Question: which of 13 crystals that contain fluorine has a density of 3.0 g/cm³, within 0.1 g/cm³? The density is calculated for one candidate at a time, with PBE in Quantum ESPRESSO.

The mean atomic mass, already known, is listed for each candidate:

| candidate | mean atomic mass (u) |
|---|---|
| KTlF4 (I4/mcm) | 53.2 |
| BaNaGaF6 (P312) | 38.2 |
| CdHOF (P6_3mc) | 37.1 |
| BaSrF4 (Fd-3m) | 50.2 |
| NaAuF4 (I4/mcm) | 49.3 |
| LiBF4 (P-43m) | 15.6 |
| Mg3PbF8 (Cmmm) | 36.0 |
| Mn2HF (P-4m2) | 32.5 |
| KMgF3 (cubic perovskite) | 24.1 |
| BaSrZn2N2F2 (P4mm) | 52.7 |
| Cs3TeF (Pm-3m) | 109.1 |
| RbKCo2F6 (Fm-3m) | 35.6 |
| KCdF3 (cubic perovskite) | 41.7 |

For crystals that contain fluorine, earlier results link a higher mean atomic mass with a higher density in most cases. Candidates are picked with this in mind. Beginning with KTlF4 gives 5.3 g/cm³. To bring the value down, LiBF4 is chosen (mean atomic mass 15.6 u, lower). Result: 2.5 g/cm³. Drawing a straight line through the two latest points gives a mean atomic mass of roughly 22.3 u. KMgF3, with 24.1 u, is nearest and yields 3.0 g/cm³. Match found. The search ends with this crystal.